## Locating the strain along [010] under uniaxial stress at which V2ZnO6 (C2/m) reaches a target volume per atom

This section determines the strain along [010] under uniaxial stress that gives V2ZnO6 (C2/m) a volume per atom of 11.013 Å³, within 0.008 Å³, from r2SCAN calculations in VASP. The available settings are limited to -3.6, -2.4, -1.2 and 0 %.

The first run, at 0 %, gives 10.961 Å³.

Since the first run starts from the edge of the range and gives too low a value, the search can only move one way. The run with -2.4 % follows and gives 11.011 Å³.

This lies within the tolerance of the target, and the search ends here.